Among 11 crystals of space group I-4m2, one with a band gap of 3.6 eV, within 0.1 eV, was sought by calculating candidates in sequence with CP2K 2026.2 and PBE. Earlier calculations provide the following values of the mean nearest-neighbour distance for the candidates.

| candidate | mean nearest-neighbour distance (Å) |
|---|---|
| Sc2GeS4 | 2.549 |
| AlGa2In2N5 | 2.012 |
| MgZn2S3 | 2.386 |
| Si4Pb | 2.451 |
| SnSiO4 | 1.848 |
| ScNbO4 | 2.009 |
| AlGaAsN | 2.120 |
| TiSi2C3 | 1.925 |
| Hf2TiSiO8 | 1.790 |
| TiMoN | 2.090 |
| GaIn4As4N | 2.510 |

For crystals of space group I-4m2, earlier results indicate that the band gap is mostly smaller where the mean nearest-neighbour distance is larger. I chose the candidates accordingly.

A first calculation for SnSiO4 gave 1.5 eV.

As the result was below the target, the next candidate needed a smaller mean nearest-neighbour distance. Hf2TiSiO8, with 1.790 Å, gave 3.6 eV.

This crystal is the one that was sought, and the search ended after two runs.